The aim is to find the pressure at which BaTe (rock salt) attains a band gap of 1.269 eV (tolerance 0.009 eV). Calculations with PBEsol in VASP are used to answer this. The runs were restricted to 0, 1, 2 and 3 GPa, and no other settings can be evaluated.

The search begins at 1 GPa, which gives 1.388 eV.

Being too high, the result calls for a second run to establish the direction. At 0 GPa, the value is 1.454 eV.

A straight line through the last two runs reaches the target at about 2.8 GPa. The nearest available setting, 3 GPa, gives 1.265 eV.

With this result inside the tolerance, the search stops.